Tuning the band gap of MgZn3Se2S2 (P3m1) through the strain along [1-100] under uniaxial stress

We want to know the strain along [1-100] under uniaxial stress for which the band gap of MgZn3Se2S2 (P3m1) comes to 1.756 eV within 0.006 eV. Calculations with optB88-vdW, carried out in SIESTA, will tell us. The crystal structures used here had been relaxed beforehand with PBEsol. For this task, the runs have been set up at 0, +1, +2 and +3 % and at no other settings.

The first calculation, at 0 %, yields 1.789 eV. Since the first run already sat at an end of the range and came out too high, the search can only move the other way. +2 % gives 1.717 eV.

If we draw a straight line through the two most recent results, it meets the target near +0.9 %. We therefore run at +1 %, the closest setting we can use, and get 1.754 eV. Since the value now falls within the tolerance, no further runs are needed, and the search finishes after three runs.

The runs discussed so far are summarised below, in the sequence in which they were performed.

```
strain (%)  band gap (eV)
0                   1.789
2                   1.717
1                   1.754
```